# Screening crystals that contain cadmium for a given c-axis lattice thermal conductivity at 300 K

The aim is to find, among 10 crystals that contain cadmium, one with a c-axis lattice thermal conductivity at 300 K of 8.33 W/(m K), within 0.30 W/(m K). Candidates are calculated one after the other with PET-OMat-S+D3(BJ) in UPET.

The following table gives the mean atomic mass of each candidate, known before the search.

| candidate | structure | mean atomic mass (u) |
|---|---|---|
| CsCdP | P4/nmm | 92.1 |
| KCdP | P4/nmm | 60.8 |
| CdS | R3m | 72.2 |
| Zn3CdS4 | P-4m2 | 54.6 |
| CdBr2 | R-3m | 90.7 |
| BaCd2P2 | P-3m1 | 84.8 |
| CdPbAs2 | I-42d | 117.4 |
| Zn3CdSe4 | P-4m2 | 78.1 |
| CdS | P6_3mc | 72.2 |
| Zn3CdO4 | P-4m2 | 46.6 |

Among crystals that contain cadmium, a higher mean atomic mass has mostly gone with a lower c-axis lattice thermal conductivity at 300 K in earlier results. The search uses this as a guide.

Run 1: CdPbAs2, with a c-axis lattice thermal conductivity at 300 K of 3.49 W/(m K).

Below target, so the next candidate is CdBr2, with a lower mean atomic mass of 90.7 u. It gives 0.66 W/(m K).

The result for CdBr2 runs against the expected trend. The mean atomic mass does not fully determine the outcome. Further candidates follow. Since the value is below the target, the search moves to a lower mean atomic mass. Zn3CdO4, at 46.6 u, yields 8.28 W/(m K).

With this result inside the tolerance, the crystal is identified and the search is complete after three runs.